For ZrHfO4 (P-4m2) I look for the strain along [001] under uniaxial stress that brings the band gap to 6.23 eV, give or take 0.02 eV, using HSE06@PBE in GPAW. I did not relax the structures with the method used for these numbers. They were relaxed with PBEsol first. I can only run the calculations at -3, -2, -1 and 0 %.

At 0 % the first run gives 6.29 eV. The first run already sat at an end of the available settings and gave a value that is too high. Only one direction is left to try. I took -2 %, which gives 6.10 eV. A straight line through the last two runs reaches the target at about -0.6 %. The nearest available setting is -1 %, which gives 6.22 eV. The result matches the target of 6.23 eV closely enough, so I end the search.

The table below gives every run in the order it was made.

| strain (%) | band gap (eV) |
|---|---|
| 0 | 6.29 |
| -2 | 6.10 |
| -1 | 6.22 |